Question: at which strain along [1-100] under uniaxial stress does the uniaxial stress of Sb2Te3 (R-3m) reach -0.63 GPa, within 0.08 GPa? Calculations with rVV10 in the unnamed plane-wave code are used to find out. The available settings are -1.6, -0.8, +0.8 and +1.6 %, and no others can be run.

Beginning with -1.6 %, the value comes out at -0.77 GPa. More stretching needs more tensile stress. With the value too low, that points to +0.8 % as the next setting. Result: 0.38 GPa.

Since the target falls between -1.6 % and +0.8 %, the next run is at -0.8 %, between them: -0.38 GPa. Search ends without a match. -1.6 % and -0.8 % are adjacent settings, and -0.63 GPa falls between their results. Neither is within the tolerance. The nearer one is -1.6 %, with -0.77 GPa. Linear interpolation puts the target at about -1.31 %.